This study identifies, by calculation, the share of Y replaced by Sc required for the lattice parameter a of YSb (rock salt) to equal 5.99 Å within 0.02 Å. All runs use PBEsol as implemented in VASP. Runs are available exclusively at 0, 25, 50, 75 and 100 %, and no intermediate settings were examined.

The search begins at 100 %, where the value is 5.81 Å.

Because the first run, performed at the limiting setting, fell short of the target, the search is confined to one side, and 75 % is evaluated next, yielding 5.90 Å.

From a linear estimate through the last two points, the target should lie at roughly 50 %. At 50 %, the closest available setting, we obtain 5.98 Å.

The target is reproduced within the tolerance, and the search terminates at this point.